Task: among 13 crystals of three elements, find one whose density is 9.05 g/cm³, within 0.20 g/cm³. Candidates are computed one after another. We use PBEsol in VASP 6.6.1.

Below, each candidate appears with its known mean atomic mass.

\begin{tabular}{lrr}
\hline
candidate & structure & mean atomic mass (u) \\
\hline
HfNbO4 & P4/mmm & 56 \\
V3WAs4 & P-3m1 & 80 \\
KBeSb & P6\_3mc & 57 \\
Zn2HgSn & F-43m & 113 \\
TaVH & Cm & 78 \\
Si3Ge4Sn & P-4m2 & 62 \\
Ga3InS4 & Pm & 57 \\
ZnGe2O5 & P-1 & 36 \\
ZnIrP2 & R3m & 80 \\
GdAl3Ag & I4mm & 69 \\
Ni3RuGe4 & Pm & 71 \\
Mg5ZnSe6 & P4/mmm & 55 \\
YSc3Sb4 & R-3m & 89 \\
\hline
\end{tabular}

The choice rests on earlier results for crystals of three elements. There, a higher mean atomic mass mostly comes with a higher density. The first calculation is for ZnGe2O5. It yields 5.77 g/cm³. This is too low. So a crystal with a higher mean atomic mass comes next. That is Si3Ge4Sn, with a mean atomic mass of 62 u. It gives 4.48 g/cm³. Si3Ge4Sn breaks the rule of thumb. Its result moved away from the target. The mean atomic mass does not settle the matter alone. We keep searching. Since the value falls short of the target, YSc3Sb4 comes next, with a higher mean atomic mass of 89 u. It gives 5.78 g/cm³. The result lies below the target. So we move to a higher mean atomic mass. Zn2HgSn, with 113 u, gives 9.22 g/cm³. This crystal fits. The search is complete after four runs.